Which of these 16 crystals that contain lithium has a band gap of 3.432 eV, within 0.100 eV? I answered this with AM05 calculations in VASP, one candidate after another. I used structures relaxed with PBE as input for these calculations.

I already have the mean atomic mass for all candidates, as follows.

```
candidate,mean atomic mass (u)
LiTiNiCu (P4mm),44
LiHfGa (P-6m2),85
Li4Ge2Se5S (P1),50
LiV2HO6 (R3),21
Li2GaInO4 (P-6m2),33
LiInTeSe (P3m1),82
LiScF4 (R-3m),21
Li2ICl (R-3m),44
Li2GeSe3 (Cc),54
LiCoAs (P4/nmm),47
LiTaO3 (R3c),47
LiLa2NiSb4 (P-4m2),104
NaLiNb2Se6 (R32),69
Li3AuB4C4 (P2/m),26
Li2TaNbO6 (R3),38
Li2PtSb (F-43m),83
```

Among crystals that contain lithium, a higher mean atomic mass has mostly gone with a smaller band gap in earlier results, so I let that guide which candidate to try.

1. Starting with LiHfGa, I obtain a band gap of 0.000 eV.
2. Too low, so I move to a lower mean atomic mass and pick Li2TaNbO6 (38 u). The result is 3.460 eV.

The result is close enough to 3.432 eV, which makes this the crystal I was after.